The aim is to find, among 12 crystals of space group P3m1, a crystal whose formation energy is -0.943 eV/atom to within 0.030 eV/atom. Candidates were calculated one after another using SevenNet-0+D3(BJ) in SevenNet 0.13.0. Values of the volume per atom from earlier calculations are available for all candidates and are shown in the table.

```
candidate    volume per atom (Å³)
NaYSO                      24.882
Sn3Se5S                    24.320
Al4Se3S                    24.017
Ga2In2TeSe3                28.394
Zn4TeSe3                   24.065
ZnCdTe2                    31.347
GaTlSeS                    25.271
AlGaSbAs                   25.662
Bi5AsTe5Se4                30.116
Al4TeSe2S                  25.115
CdH2O2                     10.768
Ga4Te2SeS                  26.190
```

Among crystals of space group P3m1, a larger volume per atom has in earlier results mostly gone together with a higher formation energy, and the search makes use of this.

The first candidate is GaTlSeS, whose formation energy comes out as -0.401 eV/atom. The value lies above the target. Zn4TeSe3, whose volume per atom is smaller at 24.065 Å³, is therefore calculated next and gives -0.591 eV/atom. To lower the result, a candidate with a smaller volume per atom is needed. Al4Se3S, at 24.017 Å³, gives -0.731 eV/atom. The next candidate is CdH2O2, selected for its smaller volume per atom of 10.768 Å³, since the previous value was too high. Its result is -0.942 eV/atom. This is the crystal that was looked for, and the search concludes after four runs.